## Which of the crystals of two elements has the wanted transverse speed of sound

Among 15 crystals of two elements, one with a transverse speed of sound of 3.976 km/s, within 0.100 km/s, is sought. Calculations with r2SCAN in GPAW 26.7.0 are run one candidate at a time.

The following table lists the candidates with their mean atomic mass, known beforehand.

```
candidate           mean atomic mass (u)
HgS (wurtzite)                     116.3
LiBr (wurtzite)                     43.4
NbC (rock salt)                     52.5
TiRu (CsCl type)                    74.5
BeNi (CsCl type)                    33.9
NbSi (Cmmm)                         60.5
KF (rock salt)                      29.0
SrS (rock salt)                     59.8
LuZn (CsCl type)                   120.2
GeSn (P3m1)                         95.7
BP (wurtzite)                       20.9
YP (rock salt)                      59.9
InPd (CsCl type)                   110.6
Mg3Sn (Cu3Au type)                  47.9
BeTe (zinc blende)                  68.3
```

For crystals of two elements, earlier results link the mean atomic mass and the transverse speed of sound. A higher mean atomic mass mostly means a lower transverse speed of sound. The choice of candidates follows this rule.

YP is the first candidate. It gives 3.862 km/s. This is too low, so the next candidate has a lower mean atomic mass: SrS, with 59.8 u. It gives 3.126 km/s. This goes against the rule of thumb. SrS moved the result away from the target, so other factors besides the mean atomic mass matter. The search continues. Since the value is too low, we move to a lower mean atomic mass. The candidate is LiBr (43.4 u), which gives 1.570 km/s. For LiBr, the value moved away from the target. The rule of thumb fails here, and the mean atomic mass alone does not decide the result. The search continues. Since the value is too low, we move to a lower mean atomic mass. The candidate is BP (20.9 u), which gives 7.657 km/s. Joining the last two results by a straight line points to a mean atomic mass near 34.5 u. BeNi is nearest among those left, with 33.9 u, and gives 4.011 km/s. This matches the target of 3.976 km/s. The search stops with this crystal.